For Ti3O5 (C2/m), the question is which pressure gives a volume per atom of 10.22 Å³, with a tolerance of 0.02 Å³. The runs use PBEsol in the unnamed plane-wave code. Calculations are available only at 0, 0.3, 0.7, 1.5, 3, 5 and 7.5 GPa.

The first run, at 0 GPa, gives 10.63 Å³. The value found up to this point is too high. Pressure lowers the volume per atom, so the search moves to 1.5 GPa, where the result is 10.54 Å³.

A straight line through the last two runs reaches the target at about 6.83 GPa. The nearest available setting is 7.5 GPa, which gives 10.21 Å³. Since the value is now within the tolerance, no further runs are needed. The search took three runs in all.